**Finding the right strain along [0001] under uniaxial stress for a chosen volume per atom in Ti4NbCrN6 (P-3m1)**

For Ti4NbCrN6 (P-3m1), the aim is a volume per atom of 9.351 Å³, within 0.004 Å³. The question is what strain along [0001] under uniaxial stress gets there, and PBEsol calculations in VASP 6.6.1 answer it. Runs are possible at -1, -0.5, 0, +0.5 and +1 %, and at no other settings.

A first calculation is made at +1 %. It returns 9.391 Å³.

The result so far is too high, and physics points the way: stretching a crystal usually gives it more volume. Moving accordingly to 0 % gives 9.350 Å³.

That is within the tolerance, so the search ends after two runs.

Interpolated between the calculated points, the setting for exactly 9.351 Å³ comes to about +0.024 %.